## Finding the biaxial strain in the (110) plane at which EuAu2Sn (Heusler) reaches a target volume per atom

Finding the biaxial strain in the (110) plane at which the volume per atom of EuAu2Sn (Heusler) is 21.53 Å³, within 0.04 Å³, took several PBEsol calculations in the unnamed plane-wave code, which I describe below. Bear in mind that the calculations can be set up at -2.4, -1.2, 0, +1.2 and +2.4 % and at no other settings.

The first setting was −2.4 %, with a result of 21.30 Å³.

Since the value was too low and stretching a crystal usually gives it more volume, the sensible next step was 0 %. It gave 21.71 Å³.

On a straight line through the previous two points the target falls at about −1.1 %. Taking the nearest setting, −1.2 %, gave 21.50 Å³.

Since this lies within the tolerance, the search was complete after three runs.